Tuning the electron affinity of MoS2 (single layer) by biaxial strain in its plane

The task is to find the biaxial strain in its plane that brings the electron affinity of MoS2 (single layer) to 4.315 eV within 0.030 eV. To this end, calculations were performed with r2SCAN in GPAW. Calculations can be carried out only at the following settings: -1.6, -0.8, 0, +0.8 and +1.6 %.

The initial run was made at 0 % and produced 4.446 eV.
As the value is too high and the direction of the dependence is not yet known, a second run followed at +0.8 %, with the result 4.579 eV.
On a straight-line estimate through the last two results, the target lies at about −0.79 %. The next run was therefore made at −0.8 %, the nearest possible setting, and gave 4.310 eV.
This value agrees with the target of 4.315 eV within the tolerance, and the search ends here.

The runs described above are listed below in the order in which they were carried out.

| strain (%) | electron affinity (eV) |
|---|---|
| 0 | 4.446 |
| 0.8 | 4.579 |
| −0.8 | 4.310 |